# Locating a chosen density within crystals that contain bromine

The aim of this search is a density of 3.214 g/cm³ within 0.100 g/cm³ among 16 crystals that contain bromine. The density of each candidate was calculated individually with PET-MAD-S 1.6+D3(BJ) in UPET. For all candidates, the mean atomic mass is known beforehand. The values are listed below.

\begin{tabular}{lrr}
\hline
candidate & structure & mean atomic mass (u) \\
\hline
ZrHfBr4Cl4 & P2 & 73.1 \\
MgBr2 & rutile & 61.4 \\
Cs2Cd2Br3Cl3 & Pmm2 & 83.7 \\
CuAgBr2 & P-4m2 & 82.8 \\
LiAsBr4 & R-3m & 66.9 \\
Ti2Br3Cl5 & P1 & 51.3 \\
As4P3Br3 & Cm & 63.2 \\
AuBr & P4\_2/ncm & 138.4 \\
LaBrCl2 & Pm & 72.4 \\
TiBr3Cl & P2 & 64.6 \\
CsGeBr2Cl & Cm & 80.2 \\
Ca4CBr4 & I4/mmm & 54.7 \\
Be4I5Br3 & P1 & 75.9 \\
SnAs2H22C16Br6F2 & P-1 & 20.4 \\
CsBrF & I4/mmm & 77.3 \\
HfTiBr5Cl3 & P1 & 73.2 \\
\hline
\end{tabular}

In earlier results for crystals that contain bromine, the ones whose mean atomic mass is higher mostly have a density that is higher. This trend, which I apply only within crystals that contain bromine, guided the choice.

The density of Cs2Cd2Br3Cl3, the first candidate, is 4.498 g/cm³. To bring the result down, I turned to As4P3Br3, which has a lower mean atomic mass of 63.2 u. Its result is 4.038 g/cm³. Linearly, the last two results suggest a mean atomic mass of roughly 26.5 u. The nearest remaining candidate, SnAs2H22C16Br6F2 (20.4 u), gives 2.475 g/cm³. From a linear estimate based on the last two results, the target corresponds to a mean atomic mass near 40.6 u. The closest remaining candidate is Ti2Br3Cl5, with 51.3 u. Its result is 3.179 g/cm³. With this result, the crystal meets the target value 3.214 g/cm³, and no further candidates were needed.